Matching a chosen transverse speed of sound within crystals that contain zinc

Runs with PBEsol in the unnamed code are made on 14 crystals that contain zinc, one candidate at a time, to find one with a transverse speed of sound of 3.993 km/s to within 0.090 km/s. Values of mean nearest-neighbour distance already calculated for the candidates:

| candidate | structure | mean nearest-neighbour distance (Å) |
|---|---|---|
| ZnInCuSe3 | Cm | 2.427 |
| CaZn3Ga | I4mm | 2.621 |
| Li2ZnGeTe2Se2 | P1 | 2.478 |
| Zn2AlAgS3O | Cm | 2.097 |
| Mg3Zn2O5 | C2/m | 2.106 |
| TiZn2GeO6 | R3 | 1.899 |
| Zn2AlAgTe4 | I-42m | 2.643 |
| Ti2ZnCdO6 | R3 | 1.921 |
| Zn5CdO6 | P3m1 | 1.979 |
| MgZnSn2O6 | R3 | 2.035 |
| ZnGaAgSe3 | Cm | 2.438 |
| Zn2AlCuTe4 | I-42m | 2.581 |
| CsZnF3 | cubic perovskite | 2.275 |
| ZnCd2Te3 | C2 | 2.704 |

For crystals that contain zinc, earlier data show a lower transverse speed of sound mostly accompanying a larger mean nearest-neighbour distance. That trend informs which candidate comes next.

1. The calculation for MgZnSn2O6, the first candidate, gives 3.207 km/s.
2. That is too low, so a crystal with a smaller mean nearest-neighbour distance is next: TiZn2GeO6, whose mean nearest-neighbour distance is 1.899 Å. It gives 4.038 km/s.

That is the one. Two runs in all.